# Minimum direct gap screening across crystals of space group Cm

Target: minimum direct gap equal to 2.036 eV within 0.050 eV, among 8 crystals of space group Cm. Method MS2, code VASP, one candidate per run. Before these calculations, all crystal structures were relaxed with r2SCAN. The table lists the candidates and their mean atomic mass, which is known in advance.

```
candidate,mean atomic mass (u)
Cd6HgTe6Se,123
Ge3SnTe4,106
Al4AsP3,34
Al3Ga3Sb4As2,77
AlGa2As2P,58
Zn5HgTe6,108
Zn2Cd3Se2S3,72
Sc2Ge2Te4S,86
```

For crystals of space group Cm, previous results show a trend: higher mean atomic mass, mostly smaller minimum direct gap. The choice of candidates follows it.

1. Starting with Al3Ga3Sb4As2, the minimum direct gap comes out as 0.716 eV.
2. Since the value is too low, a lower mean atomic mass is needed. Al4AsP3, with 34 u, gives 2.064 eV.

This crystal meets the target within the tolerance. Total: two runs.